This search covers 10 crystals of space group P-4m2 that contain nitrogen, and the aim is a minimum optical phonon frequency of 125.35 cm⁻¹ within 5.00 cm⁻¹. Candidates are calculated one by one with PBE in the unnamed code. Earlier calculations give the volume per atom of each candidate, as listed below.

| candidate | volume per atom (Å³) |
|---|---|
| Al2Ga3InN6 | 12.017 |
| In2SbN | 24.778 |
| GaInN2 | 13.795 |
| YGaN2 | 14.950 |
| Ga4P3N | 18.281 |
| B2PN | 8.777 |
| Al2PN | 15.075 |
| In2PN | 20.832 |
| Al2GaInN4 | 12.132 |
| Ga2PN | 15.960 |

The choice draws on earlier results for crystals of space group P-4m2 that contain nitrogen: those with a larger volume per atom mostly show a lower minimum optical phonon frequency.

The first candidate is Al2PN, with a minimum optical phonon frequency of 211.29 cm⁻¹.

With the result too high, In2PN is chosen for its larger volume per atom of 20.832 Å³. It yields 84.68 cm⁻¹.

Linear estimation from the last two results suggests a volume per atom of about 18.983 Å³. With 18.281 Å³, Ga4P3N is the nearest candidate left. It yields 83.72 cm⁻¹.

Moving away from the target, the result for Ga4P3N goes against the rule of thumb, and the volume per atom is evidently not all that counts. The search goes on. With the result too low, Ga2PN is chosen for its smaller volume per atom of 15.960 Å³. It yields 126.23 cm⁻¹.

Its value matches the target of 125.35 cm⁻¹ within the tolerance, so the search ends here.